Consider TiWO4 (Cmmm). Calculations with PBEsol in Quantum ESPRESSO are used to find the biaxial strain in the (001) plane at which its strain normal to the plane equals 0.7 %, to within 0.1 %. Only the settings -1.5, -0.75, +0.75 and +1.5 % are open to calculation, so the search proceeds over this list alone.

A first calculation at +1.5 % yields −1.2 %. At this stage the value is too low. It is known that a crystal that is stretched in a plane usually gets thinner across it, and so the setting +0.75 % should bring the value closer to the target. The run gives −0.6 %. A linear estimate from the last two points puts the target at roughly −0.87 %, so the next run is at −0.75 %, the nearest setting we can use. It yields 0.7 %. The result lies within the tolerance, and the search for 0.7 % is complete after three runs.

For reference, every run from this exercise is collected in the following table in the order it was carried out.

```
strain (%)  normal strain (%)
1.5                      −1.2
0.75                     −0.6
−0.75                     0.7
```